The search covers 10 crystals of space group Cmmm. Density of states near the Fermi level is calculated successively with revPBE in Quantum ESPRESSO until a value within 0.05 states/eV per atom of 0.79 states/eV per atom is found. Before the property calculations, each structure was relaxed with PBEsol.

Mean atomic mass of the candidates, known in advance:

| candidate | mean atomic mass (u) |
|---|---|
| PdPt3 | 172.91 |
| HfTi2Si3 | 59.75 |
| Ni2PdPt | 104.72 |
| AuPt3 | 195.55 |
| NbWO4 | 56.79 |
| LaGaInPd | 107.47 |
| FeNi2Pt | 92.08 |
| Pt3Rh | 172.04 |
| HfNb2Si3 | 74.76 |
| SrMn2O3 | 40.92 |

Trend used for selection, valid for crystals of space group Cmmm: a higher mean atomic mass usually goes with a higher density of states near the Fermi level, according to earlier results.

1. PdPt3 is calculated first. Result: 1.80 states/eV per atom.
2. Above target. A candidate with a lower mean atomic mass is taken: HfNb2Si3, mean atomic mass = 74.76 u, giving 0.49 states/eV per atom.
3. Linear estimate from the last two results: mean atomic mass ≈ 97.24 u. Nearest remaining candidate: FeNi2Pt (92.08 u), result 1.00 states/eV per atom.

Status: no match. Expected mean atomic mass range, from the results so far and the search rule: 74.76 u to 92.08 u. Untried candidates in that range: none. Closest result: FeNi2Pt, with 1.00 states/eV per atom.